Among 13 crystals of two elements, we search for one whose mean nearest-neighbour distance is 2.7712 Å within 0.0300 Å. The candidates are calculated one by one with revPBE, using GPAW. For every candidate we already know the mean atomic mass, as listed below.

```
candidate           mean atomic mass (u)
HfC (NiAs type)                     95.3
CdF2 (fluorite)                     50.1
BaSi2 (CdI2 type)                   64.5
TaCu (NiAs type)                   122.2
TaW2 (I4/mmm)                      182.9
ZrS (NiAs type)                     61.6
VN (rock salt)                      32.5
TiO2 (Fd-3m)                        26.6
InNi2 (P6_3/mmc)                    77.4
SiC (P6_3mc)                        20.0
Zr3Ag (Cu3Au type)                  95.4
TaAl2 (fluorite)                    78.3
TiO2 (fluorite)                     26.6
```

In crystals of two elements, as earlier results show, the mean nearest-neighbour distance is mostly larger when the mean atomic mass is higher. This served as our guide in the search.

Our first candidate, TiO2 (fluorite), gives a mean nearest-neighbour distance of 2.1057 Å. To bring the value up, we take HfC, which has a higher mean atomic mass (95.3 u). This gives 2.3856 Å. The last result falls short, so we go to TaW2, where the mean atomic mass is higher (182.9 u). The calculation gives 2.7774 Å. This crystal is the one the search was after. Finding it took three runs in total.